**Biaxial strain in the (100) plane and the density of VZn2Al (P4/mmm)**

The aim is to find the biaxial strain in the (100) plane for which VZn2Al (P4/mmm) has a density of 6.33 g/cm³, to within 0.01 g/cm³. Calculations with PET-MAD-S 1.6, carried out in UPET, serve this purpose. For this purpose, computations are limited to the values -3, -2, -1 and 0 %.

The search begins at -3 %, where the result is 6.57 g/cm³. The result so far is too high. The relation that stretching a crystal usually lowers its density determines the side on which the search continues, and the calculation at -2 % yields 6.48 g/cm³.

A straight line through the last two runs reaches the target at about -0.3 %. The nearest available setting is 0 %, which gives 6.33 g/cm³. The target is thereby reached within the tolerance, and the search closes after three runs.